**Tuning the volume per atom of ZrN (rock salt) by biaxial strain in the (111) plane**

At which biaxial strain in the (111) plane does ZrN (rock salt) have a volume per atom of 11.69 Å³? Tolerance 0.02 Å³. Runs use PBEsol in the unnamed code. The available settings are -2.4, -1.6, -0.8 and 0 %. Nothing in between can be run.

Initial setting 0 %. Got 11.79 Å³.

Value too high at this point. Stretching a crystal usually gives it more volume, so we try -0.8 % next. The run gives 11.69 Å³. The result is within the tolerance. The search is finished after two runs.